Tuning the mean nearest-neighbour distance of Pd2Ge (P6_3/mmc) by adjusting the pressure

At what pressure does the mean nearest-neighbour distance of Pd2Ge (P6_3/mmc) reach 2.5515 Å, to within 0.0030 Å? Calculations with PBE in VASP 6.6.1 answer the question. The calculations can only be run at a fixed set of settings, however: 0, 3, 6 and 12 GPa.

Starting at 0 GPa, we obtain 2.6117 Å.

So far the value is too high. Since pressure usually brings the atoms closer together, the next setting to try is 3 GPa, which gives 2.5940 Å.

On a straight line through the last two points, the target falls at about 10.2 GPa. The closest setting we can use is 12 GPa, and it yields 2.5518 Å.

Close enough to the target of 2.5515 Å, that result ends the search.